**Adjusting strain along [0001] under uniaxial stress to reach a target transverse strain in Al3AsP2 (P3m1)**

For Al3AsP2 (P3m1), the strain along [0001] under uniaxial stress is sought at which the transverse strain equals -0.33 % to within 0.03 %. The calculations employ GFN1-xTB and were run in tblite. The available settings are limited to -1.5, -0.75, +0.75 and +1.5 %, and calculations at intermediate values are not possible.

The initial run was made at -0.75 % and produced 0.17 %.
It is established that a crystal that is stretched in one direction usually shrinks across it. Given that the value so far is too high, the next setting to examine is +0.75 %, and its result is -0.17 %.
A straight line through the last two runs reaches the target at about +1.46 %. The nearest available setting is +1.5 %, which gave -0.32 %.
This lies within the tolerance of the target, and the search is concluded after three runs.